Search over biaxial strain in the (001) plane for a target band gap in LuYTa2O8 (C2)

The aim here is to find the biaxial strain in the (001) plane at which LuYTa2O8 (C2) has a band gap of 4.646 eV, within 0.010 eV. The band gap was calculated with r2SCAN in VASP 6.6.1. The setting can take only the values -2.4, -1.2, 0, +1.2 and +2.4 %, and no other values were available for the calculations.

The first run, at -2.4 %, gives 4.463 eV. Because the first run was made at an extreme setting and its value came out too low, the search can move in one direction only. With -1.2 %, the result is 4.516 eV. A straight line through the last two runs reaches the target at about +1.7 %. The nearest available setting is +1.2 %, which gives 4.614 eV. The linear estimate based on the last two runs is about +2.0 %. At +2.4 %, the nearest setting available, the result is 4.675 eV. The target of 4.646 eV lies between the results for the neighbouring settings +1.2 % and +2.4 %, but neither result is within the tolerance. The closest is +2.4 %, with 4.675 eV. A straight line between the two results reaches the target at about +1.8 %.

For reference, every run discussed so far is collected in the following table in the order it was made.

| strain (%) | band gap (eV) |
|---|---|
| -2.4 | 4.463 |
| -1.2 | 4.516 |
| 1.2 | 4.614 |
| 2.4 | 4.675 |